For VReSe4 (P-6m2), which pressure brings the mean nearest-neighbour distance to 2.4860 Å? We accept a result within 0.0010 Å. Calculations are done with rev-vdW-DF2, using VASP 6.6.1. Only 0, 1.5, 3, 4.5 and 6 GPa can be used as settings.

The search begins at 0 GPa, where the value is 2.5077 Å. So far the value is too high. Physics helps here: pressure usually brings the atoms closer together. The next run therefore uses 3 GPa and gives 2.4936 Å. From the last two runs, a linear estimate gives about 4.6 GPa. The closest setting we can use is 4.5 GPa. This gives 2.4882 Å. The value moved the right way. It is still short of the target. At 6 GPa, further on, it is 2.4830 Å. The neighbours 4.5 GPa and 6 GPa enclose the target of 2.4860 Å. Still, neither result is within the tolerance. The best available setting is 4.5 GPa, with 2.4882 Å. A linear estimate places the target at roughly 5.1 GPa.